Sought is the thickness of a film with (110) faces at which BP (zinc blende) has a mean nearest-neighbour distance of 1.908 Å, within 0.001 Å. Calculations with PBEsol in Quantum ESPRESSO 7.5 are used. Runs are restricted to 6.4, 9.6, 12.8 and 16 Å, and no other settings can be used.

The first run, at 12.8 Å, gives 1.932 Å. Since the result is too high and one run does not show the direction, 9.6 Å is tried next. The result is 1.924 Å. The direction was right, but the change was too small. At 6.4 Å, further on, 1.908 Å is obtained. The target of 1.908 Å is thus met within the tolerance, and the search is concluded after three runs.

For reference, the runs are tabulated below in the order of execution.

```
thickness (Å),mean nearest-neighbour distance (Å)
12.8,1.932
9.6,1.924
6.4,1.908
```